### Choosing the share of P replaced by As for a target lattice parameter b in Au2P3 (C2/m)

This section looks for the share of P replaced by As that brings the lattice parameter b of Au2P3 (C2/m) to 14.4385 Å within 0.0030 Å. Each run is a PET-MAD-S 1.6+D3(BJ) calculation in UPET. You can pick from 0, 5.56, 8.33 and 16.67 %, and no other settings are possible for the runs.

At 16.67 %, our first calculation gives 14.5022 Å.

The first run, at the outermost setting, gave a value that is too high. With that, the search can only move in one direction. Next comes 8.33 %, with a result of 14.4668 Å.

A linear estimate from the last two runs points to about 1.7 %. We take 0 %, the closest available setting, and get 14.4373 Å.

That is close enough to 14.4385 Å, and the search ends after three runs.